Of 15 crystals that contain lithium, I want the one whose formation energy is -1.407 eV/atom, within 0.080 eV/atom. Calculations with MACE-MPA-0 in MACE 0.3.16 are done for one candidate at a time.

Below, the candidates are listed with their mean nearest-neighbour distance, taken from earlier calculations.

```json
[
  {"candidate": "LiNb2AgO6 (R3)", "mean nearest-neighbour distance (Å)": 2.003},
  {"candidate": "Li4Mg4AsP3 (P-43m)", "mean nearest-neighbour distance (Å)": 2.607},
  {"candidate": "Li2CO3 (C2/c)", "mean nearest-neighbour distance (Å)": 1.504},
  {"candidate": "LiPd4Bi2P (P4/mmm)", "mean nearest-neighbour distance (Å)": 2.587},
  {"candidate": "KLi2AuO2 (P1)", "mean nearest-neighbour distance (Å)": 2.038},
  {"candidate": "Li2Nb2ZnO7 (I4/mmm)", "mean nearest-neighbour distance (Å)": 2.053},
  {"candidate": "LiInSe2 (I4_1/amd)", "mean nearest-neighbour distance (Å)": 2.727},
  {"candidate": "Li9Sb2As (Cmcm)", "mean nearest-neighbour distance (Å)": 2.619},
  {"candidate": "LiFePt2 (P4/mmm)", "mean nearest-neighbour distance (Å)": 2.643},
  {"candidate": "Li6CoPb2 (P-62m)", "mean nearest-neighbour distance (Å)": 2.791},
  {"candidate": "Li4SiO4 (P-1)", "mean nearest-neighbour distance (Å)": 1.808},
  {"candidate": "LiYNCl (R3m)", "mean nearest-neighbour distance (Å)": 2.404},
  {"candidate": "LiSbTe2 (C2)", "mean nearest-neighbour distance (Å)": 2.978},
  {"candidate": "LiTiS2 (P-3m1)", "mean nearest-neighbour distance (Å)": 2.502},
  {"candidate": "Li2ScTaIr4 (R-3m)", "mean nearest-neighbour distance (Å)": 2.620}
]
```

Earlier results for crystals that contain lithium show that those with a larger mean nearest-neighbour distance mostly have a higher formation energy. This guides the choice of the next candidate. First candidate: Li4SiO4, with a formation energy of -2.489 eV/atom. The value falls short, so I move to LiYNCl, where the mean nearest-neighbour distance is larger (2.404 Å). It gives -1.582 eV/atom. A linear estimate from the last two results gives a mean nearest-neighbour distance of about 2.519 Å. The closest remaining candidate is LiTiS2 (2.502 Å). Its result is -1.433 eV/atom. The search is complete after three runs, since this crystal is the one that was looked for.